### Search over biaxial strain in the (0001) plane for a chosen minimum direct gap of Al2O3 (R-3c)

The question here is which biaxial strain in the (0001) plane brings the minimum direct gap of Al2O3 (R-3c) to 6.21 eV, within 0.03 eV. I ran PBEsol in VASP to find it. The available runs cover -0.75, 0, +0.75 and +1.5 % and nothing in between.

Starting at 0 %, I obtain 6.03 eV.

The result lies below the target. I do not yet know which way to go, so I try +0.75 %, which gives 5.81 eV.

A linear estimate gives about -0.61 %. The nearest available setting is -0.75 %, and there the value is 6.20 eV.

That is within the tolerance, so I ended the search here after three runs.

For reference, here are all the runs from this entry, in the order they were made.

| strain (%) | minimum direct gap (eV) |
|---|---|
| 0 | 6.03 |
| 0.75 | 5.81 |
| -0.75 | 6.20 |